For Sr2HfSnO6 (P4/mmm), the pressure giving a mean nearest-neighbour distance of 2.217 Å, with a tolerance of 0.001 Å, was searched for. The calculations were carried out at the PBE level using GPAW. The accessible settings are restricted to 0, 1.5, 3 and 4.5 GPa, and no runs are possible at any other value.

At 0 GPa, a value of 2.224 Å was obtained in the first run. A value that is too high has been obtained up to this point. Since pressure usually brings the atoms closer together, the setting 1.5 GPa is selected next, and the result is 2.217 Å. This lies within the tolerance, and the search is ended.